### Searching crystals of space group P4/mmm for a chosen effective hole mass

There are 10 crystals of space group P4/mmm to choose from, and the one wanted has an effective hole mass of 1.377 mₑ, to within 0.040 mₑ. Its effective hole mass is found by calculations with r2SCAN in the unnamed code, done for one candidate after another.

The following table shows the minimum direct gap of the candidates, which is known from earlier calculations.

```
candidate	minimum direct gap (eV)
BaYSe2F	2.226
LaYSc2O6	3.064
Sr6SeCN2	0.342
LaSc2S4Br	0.980
LaSc2S4I	0.981
Ba2TaGaO6	2.132
SrZrAl2O6	2.741
LaSc2S4Cl	0.985
YScN2	0.427
Ba3Hf2SnO9	3.588
```

Among crystals of space group P4/mmm, a larger minimum direct gap has mostly been found together with a larger effective hole mass in earlier results, so this helped decide which candidate to try next.

1. The first calculation is for LaSc2S4Br and gives 0.624 mₑ.
2. The value is too low. The next choice is therefore LaYSc2O6, which has a larger minimum direct gap of 3.064 eV, and its result is 0.735 mₑ.
3. This is too low, so the next candidate has a larger minimum direct gap: Ba3Hf2SnO9, with 3.588 eV. It gives 1.354 mₑ.

This matches the target of 1.377 mₑ within the tolerance, so the search among the crystals ends here.